### Which biaxial strain in the (0001) plane gives HfTiSiC (R3m) the wanted Fermi velocity

The goal is the biaxial strain in the (0001) plane that brings the Fermi velocity of HfTiSiC (R3m) to 4.60 ×10⁵ m/s, with a tolerance of 0.02 ×10⁵ m/s. The runs use PBEsol in SIESTA 5.4.2. A relaxation with r2SCAN precedes these calculations and supplies the crystal structures. The search is limited to the settings 0, +1.5, +3 and +4.5 %.

We start at 0 % and obtain 4.76 ×10⁵ m/s. Because the first run already sits at an extreme setting and its value is too high, the search can only move in one direction. The next run takes +1.5 % and yields 4.60 ×10⁵ m/s. The result matches the target of 4.60 ×10⁵ m/s within the tolerance, and the search stops after two runs.